Which of these 10 crystals that contain strontium has a formation energy of -3.223 eV/atom, give or take 0.100 eV/atom? One candidate at a time, PBEsol calculations in the unnamed code answer that. Based on earlier calculations, the candidates have the following volume per atom:

```
candidate           volume per atom (Å³)
Sr2TiSnO6 (P4/mmm)                12.577
SrAg2 (Imma)                      24.514
SrTiBi2O6 (P4/mmm)                15.748
Sr4Te3S (Pm-3m)                   33.918
SrCa4La3 (Im-3m)                  39.102
BaSr5O6 (P-62m)                   17.082
SrCdSi (P-6m2)                    26.143
SrCaTi2O6 (Fm-3m)                 11.563
Sr5Cr5Si6 (Cm)                    23.755
SrNiSO2 (Cmcm)                    14.554
```

The choice is guided by a trend seen in earlier results for crystals that contain strontium: a larger volume per atom mostly goes with a higher formation energy.

For SrCdSi, the first candidate, the calculation gives -0.351 eV/atom. That is too high, so a crystal with a smaller volume per atom comes next: SrCaTi2O6, whose volume per atom is 11.563 Å³. It gives -3.219 eV/atom. This crystal matches -3.223 eV/atom within tolerance, which ends the search.